Our goal was a density of 7.79 g/cm³, within 0.01 g/cm³, for Ta2O5 (Cmmm). The question was which pressure gave this, and we found out by calculation with PBEsol in Quantum ESPRESSO. We restricted ourselves to 0, 1.5, 3, 4.5 and 6 GPa, because no calculations could be carried out at any other setting.

As a starting point we chose 0 GPa. The result was 7.60 g/cm³. At this point the value was too low. We knew that pressure raises the density, so we chose 1.5 GPa as the next setting, on the side that this pointed to. It gave 7.64 g/cm³. A straight line through the last two runs reached the target at about 7.1 GPa. The nearest setting available was 6 GPa, which gave 7.79 g/cm³. That was close enough, and the search ended here.